### A search among crystals of space group R3 for a crystal with a given minimum direct gap

The minimum direct gap of 12 crystals of space group R3 is to be calculated with PBE in CP2K, one candidate at a time, until one meets 1.492 eV within 0.100 eV. All structures had previously been relaxed with PBEsol, a different method from the one used for the properties.

Each candidate's mean atomic mass, already known, appears in the table below.

| candidate | mean atomic mass (u) |
|---|---|
| HfZn2PbO6 | 61.24 |
| MgZnGe2O6 | 33.09 |
| B6PN5 | 13.82 |
| BaFe2SnO6 | 46.37 |
| TaNbAg2O6 | 58.56 |
| Li2ZrTeO6 | 32.87 |
| MgZn5Se6 | 68.75 |
| Li2NbVO6 | 25.37 |
| NaLiZrMoO6 | 31.31 |
| MgZnSn2O6 | 42.31 |
| MgZnSi2O6 | 24.18 |
| Mg2TiGeO6 | 26.51 |

Since earlier results for crystals of space group R3 show a higher mean atomic mass mostly accompanying a smaller minimum direct gap, the search among them relied on this tendency.

We begin with HfZn2PbO6, which gives 1.676 eV. Since the result lies above the target, we turn to a crystal with a higher mean atomic mass, namely MgZn5Se6 (68.75 u), which yields 1.483 eV. The search thus ends with this crystal as the one that was sought.